Using PET-OMat-S in UPET, we search for the biaxial strain in the (10-10) plane that gives Si3Ge (P3m1) a mean nearest-neighbour distance of 2.3554 Å, within 0.0020 Å. At settings other than -2, -1, 0, +1 and +2 %, no runs could be done.

The first run, at 0 %, gives 2.3851 Å.

Up to this point the value was too high. It is known that stretching a crystal usually moves its atoms apart, so the search moved to -2 % and obtained 2.3556 Å. The result lies close enough to 2.3554 Å to count as a match, and the search stopped here.